Finding the biaxial strain in the (001) plane for a set volume per atom in YB6 (Pm-3m)

The task is to find the biaxial strain in the (001) plane that brings the volume per atom of YB6 (Pm-3m) to 10.2 Å³, within 0.1 Å³. Each run uses PBEsol in the unnamed code. Runs are possible at 0, +1.5, +3 and +4.5 % only.

A first run at 0 % returns 9.7 Å³. The value so far is too low. Since stretching a crystal usually gives it more volume, the search moves to +3 %, which gives 10.2 Å³. This lies within the tolerance, so the search stops here.